## Matching the density of ZnO (wurtzite) to a target value through the pressure

The aim is a density of 5.88 g/cm³ for ZnO (wurtzite), within 0.01 g/cm³. The pressure required is searched for with PBEsol in VASP. No settings other than 0, 2.5, 5 and 7.5 GPa were considered in the runs.

Starting at 0 GPa, a value of 5.70 g/cm³ is obtained. The result is too low, and pressure raises the density. The next setting is therefore 5 GPa, for which 5.88 g/cm³ is obtained. The target is thus met within the tolerance after two runs.